One candidate at a time, calculations with PBE in SIESTA determine the band gap until one of 14 crystals that contain selenium gives 0.426 eV within 0.100 eV.

Earlier calculations give the formation energy of each candidate, as the following table lists.

| candidate | formation energy (eV/atom) |
|---|---|
| Zn4CdSe5 (I-4m2) | -0.6355 |
| Sr2SeSO6 (Pm) | -1.9826 |
| Zn2SeS (F-43m) | -0.7826 |
| In2Se3 (R-3c) | -0.5262 |
| FeCo8Se4S4 (I4/mmm) | -0.2775 |
| CoH2SeO5 (C2/c) | -0.7141 |
| Zn3HgSeS3 (P3m1) | -0.6399 |
| BaCdSeO (Pm) | -1.6249 |
| LaFeSe3 (cubic perovskite) | -0.9013 |
| Na2SeO4 (Fddd) | -1.2554 |
| BaAg2Se2 (P-3m1) | -0.9089 |
| Hg2SeS (Cm) | -0.4028 |
| Mn3ZnSe3S (Pm) | -0.5165 |
| Nb2Mo2SeS5 (Pm) | -0.9413 |

The search relies on a trend from earlier results for crystals that contain selenium: where the formation energy is higher, the band gap is mostly smaller. The search starts with FeCo8Se4S4, whose band gap comes out at 0.000 eV. The value is too low, so Hg2SeS, with a lower formation energy of -0.4028 eV/atom, comes next and gives 0.000 eV. Too low. A candidate with a lower formation energy follows, namely Zn4CdSe5 at -0.6355 eV/atom, and yields 1.129 eV. A linear estimate from the last two results places the target near a formation energy of -0.4906 eV/atom. The closest candidate left is Mn3ZnSe3S, at -0.5165 eV/atom, which yields 0.447 eV. This crystal meets the target of 0.426 eV, so no further candidate follows.